Among 9 crystals that contain arsenic, we are looking for an effective electron mass of 0.57 mₑ, within 0.02 mₑ, calculating one candidate after another with PBE in CP2K. All geometries come from an earlier relaxation with PBEsol.

We already have the minimum direct gap for all candidates from earlier work, as follows.

```
candidate   structure  minimum direct gap (eV)
Ga2InAs2P       I-4m2                      0.4
Ba3AlAs3         Cmce                      0.6
Li6AsClO5       F-43m                      3.8
Ga3AlAs4           Cm                      0.7
Si2As2O        Cmc2_1                      1.3
GaIn4AsP4          Cm                      0.4
In3AsP2            Cc                      0.3
Al5As4P           R3m                      2.0
Ga5SbAs2P2      I-4m2                      0.5
```

Among crystals that contain arsenic, a larger minimum direct gap has mostly gone with a larger effective electron mass in earlier results, so that is our guide here.

1. Starting with Ga2InAs2P, we get an effective electron mass of 0.03 mₑ.
2. That is too low, so we moved to a crystal with a larger minimum direct gap: Li6AsClO5, at 3.8 eV. It gives 0.57 mₑ.

With that, we have found the crystal we wanted, and no further candidates need checking.